The question here is at which biaxial strain in the (100) plane the in-plane stress of TiMoN2 (Cc) reaches −9.8 GPa, within 1.0 GPa, and we answer it with PBEsol calculations in VASP. What we have to work with is a fixed set of settings, namely -1.5, -0.75, +0.75 and +1.5 %.

The first run is at −0.75 %, and it comes out at −4.9 GPa.

The value so far is too high, and since more stretching needs more tensile stress, the next setting to try is −1.5 %, which gives −9.6 GPa. So we have hit the target of −9.8 GPa within the tolerance, and it took two runs in total.